The task is to find the pressure at which AgCl (rock salt) has an electronic permittivity of 5.40, within 0.02, using PBE in VASP. The choice is limited to 0, 2, 4, 6 and 8 GPa, since runs are possible only there.

Starting at 0 GPa, the value is 4.95. Too low at the end of the range: the first run leaves only one side to search. Running 4 GPa next gives 5.20. By a straight line through the last two points the target lies at about 7.2 GPa. The run at 8 GPa, nearest to it, gives 5.40. This meets the target: at 8 GPa the value is 5.40, found after three runs.